**Search over strain along [001] under uniaxial stress for a target volume per atom of NbVO4 (I4_1md)**

Calculations with PBEsol in the unnamed code are used to find the strain along [001] under uniaxial stress at which the volume per atom of NbVO4 (I4_1md) comes to 10.624 Å³, within 0.010 Å³. Calculations can be carried out only at the following settings: -4.5, -3, -1.5 and 0 %.

A first run was made at 0 %, giving 10.765 Å³. The value obtained so far is too high. Since stretching a crystal usually gives it more volume, the next run is made with −1.5 %, which gives 10.699 Å³. Drawing a straight line through the last two results gives about −3.2 % for the target. At −3 %, the nearest setting available, 10.629 Å³ was found. The tolerance is met, so the search is ended here.

For reference, the runs are tabulated below in the sequence in which they were performed.

```
strain (%)  volume per atom (Å³)
0                         10.765
−1.5                      10.699
−3                        10.629
```